Calculations with G0W0@PBE in VASP 6.6.1 are used to find the shear strain between [110] and [001] at which the band gap of GaInN2 (P-4m2) equals 0.804 eV to within 0.005 eV. The crystal structures had been relaxed beforehand with PBEsol. Only the settings 0, +1.8, +3.6 and +5.4 % were available for the runs.

A first run is made at +1.8 % and gives 0.885 eV.

One run does not reveal in which direction a lower value lies, so a second run is made at +3.6 %. The result is 0.854 eV.

A straight line through the last two runs reaches the target at about +6.5 %. The nearest available setting is +5.4 %, and it gives 0.804 eV.

This is within the tolerance, so the search ends here.